# A search over crystals of space group R-3m that contain nitrogen for a given elastic constant C12

Among 8 crystals of space group R-3m that contain nitrogen, one is sought with an elastic constant C12 of 135 GPa, within 5 GPa. Since each elastic constant C12 must be calculated with PET-OMAD-S in UPET 0.3.1, the candidates are taken one by one. The table below lists the volume per atom of every candidate, taken from earlier calculations.

| candidate | volume per atom (Å³) |
|---|---|
| Y2ScAlN4 | 11.965 |
| Y2ScInN4 | 13.035 |
| Nb3Al3N8 | 10.785 |
| Ba2NCl | 27.000 |
| ZrTaW2N4 | 10.485 |
| GaInN2 | 11.004 |
| Y2ScGaN4 | 12.234 |
| Hf5CN4 | 11.546 |

Since earlier results for crystals of space group R-3m that contain nitrogen show that a larger volume per atom mostly comes with a lower elastic constant C12, the candidates are chosen with this in mind. The calculation for GaInN2, the first candidate, yields 162 GPa. Since the value lies above the target, Y2ScGaN4 follows, with its larger volume per atom of 12.234 Å³. It yields 137 GPa. Since this is within the tolerance, this crystal is the one that was looked for.